The aim is to find the pressure that brings the minimum direct gap of GaB2PN2 (P3m1) to 1.858 eV within 0.010 eV. We calculate this with HSE06@PBE in GPAW. A relaxation with PBEsol provides the crystal structures used here. We compute this quantity only at 0, 4, 8, 12 and 16 GPa.

Starting at 0 GPa, we obtain a value of 1.694 eV. Because the first run sits at an extreme setting and its value falls short of the target, every remaining candidate lies on one side. The next run uses 4 GPa and yields 1.754 eV. From a linear estimate, the target lies at about 10.9 GPa. The nearest setting we can use is 12 GPa, and it yields 1.854 eV. With this value inside the tolerance around the target of 1.858 eV, the search concludes.

The following table collects every run in the order we carried it out.

```
pressure (GPa)  minimum direct gap (eV)
0                                 1.694
4                                 1.754
12                                1.854
```